The aim here is to find the thickness of a hydrogen-capped film with (110) faces at which SiGe (zinc blende) has an ionisation energy of 4.605 eV, give or take 0.020 eV, using calculations with PBE in Quantum ESPRESSO 7.5. The calculations can only be run at a fixed set of settings, however: 4, 6, 7.9 and 9.9 Å.

At 9.9 Å, the starting point, the result is 4.532 eV.

The search began at an extreme setting, and the result came out too low. That leaves settings on one side only. Trying 7.9 Å next gives 4.601 eV.

Close enough to the target of 4.605 eV, that result ends the search.